The runs below search 11 silicon-doped crystals for one with a substitution energy of 2.1 eV, within 0.1 eV. Candidates are taken in turn, and each is calculated with PET-MAD-S 1.6 in UPET 0.3.1.

Earlier calculations supply the change in volume per atom of the candidates, and the table below gathers these values.

| candidate | crystal structure | defect | change in volume (%) |
|---|---|---|---|
| In3AgP2Se2 | P-4m2 | Si-doped, cell of 32 atoms | 0.4 |
| Ga3In3As4P2 | C222 | Si-doped, cell of 24 atoms | 0.5 |
| Zn2PBr | P3m1 | Si-doped, cell of 36 atoms | 0.8 |
| Al3Ga4As7 | Cm | Si-doped, cell of 28 atoms | -0.4 |
| Ti5Al2C3 | R-3m | Si-doped, cell of 40 atoms | -0.9 |
| Al3GaBiSb3 | Pmm2 | Si-doped, cell of 32 atoms | -0.4 |
| Ga2SbAs | R3m | Si-doped, cell of 28 atoms | -0.6 |
| Ga6Sb3As2P | Cm | Si-doped, cell of 24 atoms | -2.6 |
| Mg2AlIn | P2/m | Si-doped, cell of 32 atoms | -0.5 |
| Th4AsP3 | Im-3m | Si-doped, cell of 32 atoms | 0.1 |
| Ag3AsS4 | P-43m | Si-doped, cell of 32 atoms | -1.3 |

Since earlier results for silicon-doped crystals show that those with a larger change in volume per atom mostly also have a higher substitution energy, the change in volume per atom served as a guide in choosing the next candidate.

Calculating Si-doped Al3Ga4As7 first yields a substitution energy of 1.2 eV. Since the value lies below the target, the search moves to a larger change in volume per atom and takes Si-doped In3AgP2Se2 (0.4 %), which yields 1.5 eV. The value falls short, so Si-doped Zn2PBr is calculated next, as its change in volume per atom of 0.8 % is larger. This gives 2.1 eV. This crystal is therefore the one the search was looking for, found after three runs.